## Finding the pressure that gives ZrTi5 (P-6m2) its desired volume per atom

Calculations with r2SCAN, performed in VASP 6.6.1, are used to locate the pressure at which ZrTi5 (P-6m2) has a volume per atom of 17.53 Å³, within 0.10 Å³. Within this study, a crystal can be computed at 0, 5, 10 and 20 GPa only.

An initial run is made at 0 GPa, and it gives 18.30 Å³.
It is well established that pressure lowers the volume per atom. As the current result was too high, the setting 10 GPa was the sensible next choice, and it returned 16.92 Å³.
A linear estimate from the two most recent results points to roughly 5.6 GPa. The closest setting that can be used is 5 GPa, and it yields 17.55 Å³.
With this result inside the tolerance, the search is complete after three runs.